# A target c-axis thermal expansion coefficient at 300 K among crystals of space group P-3m1

Target: a c-axis thermal expansion coefficient at 300 K of 8.5 ×10⁻⁶/K, with a tolerance of 0.6 ×10⁻⁶/K. Candidates: 14 crystals of space group P-3m1. Each is calculated in turn with PBEsol in Quantum ESPRESSO 7.5.

From earlier calculations, the Debye temperature of each candidate is already known:

```
candidate  elastic Debye temperature (K)
SrZn2N2                            511.8
AlIn2N3                            588.3
CaMg2Sb2                           287.6
SrAl2Si2                           425.5
VMoC2                              816.2
CaAl2Si2                           497.5
CaCd2Sb2                           201.7
CaCd2As2                           268.0
SrMg2Sb2                           269.7
BaCd2As2                           234.4
SrCd2As2                           250.5
Y2O3                               425.3
BaMg2As2                           317.6
SiGe                               437.2
```

The choice is guided by earlier results for crystals of space group P-3m1, where a higher Debye temperature mostly went along with a smaller c-axis thermal expansion coefficient at 300 K.

First up is BaMg2As2, which gives 15.0 ×10⁻⁶/K.

The last value is too high. A higher Debye temperature points to AlIn2N3, at 588.3 K, which gives 9.8 ×10⁻⁶/K.

That result is too high, so a crystal with a higher Debye temperature comes next: VMoC2, whose Debye temperature is 816.2 K. It gives 2.0 ×10⁻⁶/K.

The search ends here without a match. Going by the results so far and the rule that guided the search, the crystal we want should have a Debye temperature between 588.3 K and 816.2 K, but none of the untried candidates falls in that range. The closest result came from AlIn2N3, at 9.8 ×10⁻⁶/K.